### Tuning the lattice parameter a of SnTe (rock salt) through the share of Sn replaced by Pb

The lattice parameter a of SnTe (rock salt) should come to 6.477 Å, within 0.006 Å. Runs with PBE in CP2K 2026.2 search for the share of Sn replaced by Pb that gives it. Settings are limited to 0, 25, 50, 75 and 100 %.

First run at 0 %: 6.441 Å. The opening run took the outermost setting and fell short of the target. This leaves a single direction open. Moving to 25 % gives 6.474 Å. This meets the target of 6.477 Å within tolerance, and no further runs are needed.